Point defects in crystals that contain silicon: looking for a chosen maximum gap near the Fermi level

Among 10 point defects in crystals that contain silicon, we want one whose maximum gap near the Fermi level comes to 3.2 eV, within 0.1 eV. Calculations run one candidate at a time with PBEsol in the unnamed plane-wave code.

For each candidate, the distance to the site's neighbours from earlier calculations is as follows.

| candidate | crystal structure | defect | mean distance to neighbours (Å) |
|---|---|---|---|
| CdSiP2 | I-42d | Se-doped, cell of 40 atoms | 2.63 |
| Si3N4 | I-43d | 4.17% Al | 1.85 |
| Si15Ge | Cm | In-doped, cell of 48 atoms | 2.56 |
| In2Si2O7 | C2/m | H-doped, cell of 44 atoms | 1.53 |
| Si3GeO8 | C2 | B-doped, cell of 48 atoms | 1.46 |
| CdSiAs2 | I-42d | Ge-doped, cell of 32 atoms | 2.49 |
| Si3SnO8 | Immm | In-doped, cell of 48 atoms | 2.05 |
| SiGe3O8 | C2 | 8.33% Bi | 2.10 |
| CdAg2SiS4 | Pmn2_1 | Cl-doped, cell of 32 atoms | 2.13 |
| Cu2SiS3 | Cmc2_1 | Ag-doped, cell of 36 atoms | 2.45 |

Among point defects in crystals that contain silicon, a larger distance to the site's neighbours has mostly gone with a smaller maximum gap near the Fermi level in earlier results. We use that to guide the choice. We start with SiGe3O8 with 8.33% Bi, which gives a maximum gap near the Fermi level of 2.1 eV. That is too low, so a crystal with a smaller distance to the site's neighbours is next: Si3N4 with 4.17% Al, whose distance to the site's neighbours is 1.85 Å. It gives 3.9 eV. From a straight line through the last two results, the target lies at a distance to the site's neighbours of about 1.95 Å. The best match left is In-doped Si3SnO8, with 2.05 Å, and it gives 3.6 eV. The search stops here without a match. Going by the results so far and the rule that guided the search, the crystal we are after should have a distance to the site's neighbours between 2.05 Å and 2.10 Å, but none of the candidates not yet tried falls in that range. The closest result came from In-doped Si3SnO8, at 3.6 eV. This took three runs in total.